Find the share of Ta replaced by Mo that brings the volume per atom of TaB2 (P6/mmm) to 9.04 Å³ within 0.02 Å³. Calculations use PET-OMAD-S in UPET 0.3.1. Restrict the search to 0, 33.3, 66.7 and 100 %, since these are the only settings at which runs can be carried out.

The first run, at 100 %, gives 8.63 Å³. Since the first run was already at an end of the range and came out too low, all remaining settings lie on one side. 66.7 % is next and gives 8.77 Å³. A linear estimate from the last two runs puts the target near 2 %. We take the closest setting, 0 %, and obtain 9.03 Å³. That lies within the tolerance, and the search is complete after three runs.

All the runs mentioned so far are given in the table below, in the order of calculation.

| share replaced (%) | volume per atom (Å³) |
|---|---|
| 100 | 8.63 |
| 66.7 | 8.77 |
| 0 | 9.03 |